### Tuning the uniaxial stress of CsAu (CsCl type) by strain along [001] under uniaxial stress

At what strain along [001] under uniaxial stress does the uniaxial stress of CsAu (CsCl type) reach -0.407 GPa, within 0.040 GPa? Calculations with PBE+D4 in CP2K were used to find out. Bear in mind that we can only look at -2.4, -1.2, +1.2 and +2.4 %, since those are the settings for which runs can be done here.

The first run, at -1.2 %, gives -0.205 GPa. The value so far is too high. Since more stretching needs more tensile stress, the next setting to try is -2.4 %, which gives -0.411 GPa. This is within the tolerance of the target, so the search stops here after two runs.